Search among crystals that contain magnesium by bulk modulus

Using SIESTA and revPBE, the bulk modulus of 10 crystals that contain magnesium is calculated one candidate at a time until a value of 89.9 GPa within 2.0 GPa is found.

The mean nearest-neighbour distance of each candidate is known from earlier calculations and is listed below.

\begin{tabular}{lr}
\hline
candidate & mean nearest-neighbour distance (Å) \\
\hline
MgZnF4 (Cmmm) & 2.0682 \\
LaMgAlAu (F-43m) & 3.1335 \\
MgCd3Se4 (P3m1) & 2.6948 \\
MgSnN2 (P3m1) & 2.0938 \\
MgSnAs2 (P3m1) & 2.6497 \\
MgSnP2 (P3m1) & 2.5380 \\
Mg4N (Pm-3m) & 2.4202 \\
MgCdSeS (Pmm2) & 2.5711 \\
MgCd3Te4 (P3m1) & 2.8931 \\
CaMg2 (P6\_3/mmc) & 3.2826 \\
\hline
\end{tabular}

A trend is known from earlier results for crystals that contain magnesium: a larger mean nearest-neighbour distance mostly goes with a lower bulk modulus. It is applied here to guide the choice.

1. The bulk modulus of MgSnP2, taken first, comes out as 47.7 GPa.
2. With the result too low, MgZnF4 is calculated next, as its mean nearest-neighbour distance of 2.0682 Å is smaller. The value obtained is 89.7 GPa.

This crystal is therefore the one sought, and the search ends after two runs.